Search for a target effective electron mass among crystals that contain yttrium

Calculations with PBEsol in FLEUR MaX-R8.1 are used to find which of 11 crystals that contain yttrium has an effective electron mass of 0.438 mₑ to within 0.010 mₑ, treating one candidate at a time.

The band gap of each candidate is known from earlier calculations and is listed below.

```
candidate         structure  band gap (eV)
YAlO3      cubic perovskite          2.812
Y2In3N5                R-3m          1.181
Y2InN3                P-3m1          1.242
YSc2InN4               R-3m          0.650
YScGaN3                Imm2          0.869
YGaN2                  P3m1          0.936
YAl2InN4               P2/m          1.394
LuYF6                  P2/m          6.962
LuYO3                   R3c          4.226
YGaO3                  P3m1          1.380
YSc2GaN4             I4/mmm          0.433
```

The choice of the next candidate is guided by earlier results for crystals that contain yttrium, in which a larger band gap is mostly accompanied by a larger effective electron mass.

For YScGaN3, the first candidate, the result is 0.345 mₑ. Since the value falls short of the target, the next candidate should have a larger band gap. The calculation for YAlO3, whose band gap is 2.812 eV, gives 0.445 mₑ. The result matches the target of 0.438 mₑ within the tolerance, so this crystal is the one sought, found after two runs.